For ZrHfGa2P4F2 (Imm2), the pressure giving a change in volume per atom of -17.399 %, to within 0.800 %, was sought through a series of calculations with r2SCAN in the unnamed code. Calculations could be carried out only at 2, 4, 6 and 8 GPa.

At 4 GPa, the starting point, the result was -4.074 %.

The result was too high, and by itself it could not show the direction to take. A run at 2 GPa followed and gave -2.133 %.

The previous step had gone the wrong way. With the direction reversed, the next run at 6 GPa gave -5.839 %.

The result had moved toward the target without reaching it, so 8 GPa, further in the same direction, was tried next and gave -17.810 %.

With this value inside the tolerance, the search was complete after four runs.

Interpolating between the runs, exactly -17.399 % would have been reached at about 7.93 GPa.